The question is at which strain along [001] under uniaxial stress the volume per atom of Al3InSb4 (Amm2) reaches 30.47 Å³, within 0.02 Å³. This can be answered with calculations using PET-OMAD-S in UPET 0.3.1. Runs can be set up at -1, 0, +1 and +2 %, but not at any setting other than these.

I started at +2 %, which gives 30.57 Å³.

The value so far is too high. Since stretching a crystal usually gives it more volume, the next setting to try is 0 %, which gives 30.36 Å³.

A linear estimate based on the last two runs suggests +1.0 %. The closest setting is +1 %, and the calculation there gives 30.47 Å³.

That falls within the tolerance around the target, which ends the search.